## Biaxial strain in the (010) plane required for a target minimum direct gap in Si2GeSnO8 (Pm)

This record addresses the following question: at which biaxial strain in the (010) plane does the minimum direct gap of Si2GeSnO8 (Pm) reach 1.78 eV, within 0.02 eV? The answer is determined by calculations with PBE in VASP. The search is restricted to the computed settings, namely -2, -1, 0, +1 and +2 %.

At 0 %, the initial calculation yields 1.98 eV. This is above the target. Since one run does not show which direction to take, a second run is made at +1 %, giving 1.87 eV. A linear estimate from the last two results places the target near +1.8 %. The closest setting, +2 %, gives 1.77 eV. This value lies within the tolerance of the target, and the search stops after three runs.